The lattice parameter c of CdPbS2 (P3m1) as a function of pressure

To pin down the pressure at which CdPbS2 (P3m1) had a lattice parameter c of 7.752 Å, within 0.004 Å, a series of PBE runs was made in VASP 6.6.1. Only a fixed set of settings was available for the simulations: 0, 0.5, 1, 1.5 and 2 GPa.

A first calculation at 0 GPa yielded 7.835 Å. With the current value too high, the search drew on a basic fact: pressure usually shortens the lattice parameters. Following it, the next run was made at 0.5 GPa and gave 7.810 Å.

The last two runs, joined by a straight line, pointed to roughly 1.66 GPa. At 1.5 GPa, the closest setting on offer, the result was 7.770 Å. A straight line through the last two runs reached the target at about 1.95 GPa. The nearest available setting was 2 GPa, which gave 7.754 Å. That was close enough to 7.752 Å, and the search ended after four runs.

The table that follows records all the runs in the order they took place.

```
pressure (GPa)  c (Å)
0               7.835
0.5             7.810
1.5             7.770
2               7.754
```